Finding the biaxial strain in the (10-10) plane that gives TiO2 (P6_222) a chosen in-plane stress

Here the biaxial strain in the (10-10) plane serves as the setting to be tuned. The goal is an in-plane stress of 1.68 GPa for TiO2 (P6_222), within 0.20 GPa, as calculated with optB88-vdW in CP2K. The search is restricted to -2, -1, +1 and +2 %, since runs are possible at these settings alone.

The initial setting is −2 %. It gives −1.61 GPa.

The value obtained so far was too low. It is known that more stretching needs more tensile stress. The next run therefore used −1 %, on the side this points to. It gave −0.79 GPa.

A linear estimate from the last two results points to about +2.0 %. The run at +2 %, the closest available setting, gives 1.68 GPa.

With this result, the target of 1.68 GPa is met within the tolerance. The search is complete.